Among 15 crystals that contain zinc, we seek one whose longitudinal speed of sound is 5.114 km/s within 0.100 km/s, calculating candidates one by one with MACE-MPA-0 in MACE 0.3.16. The following table collects the volume per atom of each candidate from earlier calculations.

```
candidate     structure  volume per atom (Å³)
Zn2CdO3          P6_3mc                13.832
MgZn6O7            Imm2                12.386
MgZn2CuO4            Pm                12.247
ZnPt3        Cu3Au type                15.139
Zn4AsPH2O10          P1                11.854
SrCaZn5Ni5         Cmm2                15.998
Ti2MnZnO6            R3                11.068
ThZnIr            P-62m                20.497
ZnCdHgTe3            Cm                34.354
MgZn4S5           I-4m2                20.780
Zn3CdO4           Pm-3m                11.178
Mg2ZnCdO4          Amm2                14.010
Zn2SeO             P3m1                17.696
MgZnCd2O4         P-4m2                14.496
Zn2AlGa3O8         R-3m                10.555
```

The choice is guided by earlier results for crystals that contain zinc: in these, a larger volume per atom mostly comes with a lower longitudinal speed of sound.

First, Zn2AlGa3O8 is calculated, giving a longitudinal speed of sound of 6.999 km/s. This is too high, so a crystal with a larger volume per atom is next: ThZnIr, with 20.497 Å³. It gives 3.587 km/s. A straight line through the last two results puts the target at a volume per atom of about 16.048 Å³. Of the remaining candidates, SrCaZn5Ni5 comes nearest with 15.998 Å³ and gives 4.549 km/s. Joining the last two points by a straight line gives about 13.356 Å³ as the volume per atom for the target. Among those left, Zn2CdO3 at 13.832 Å³ is nearest, with a result of 5.078 km/s. This is the crystal that matches 5.114 km/s, found after four runs.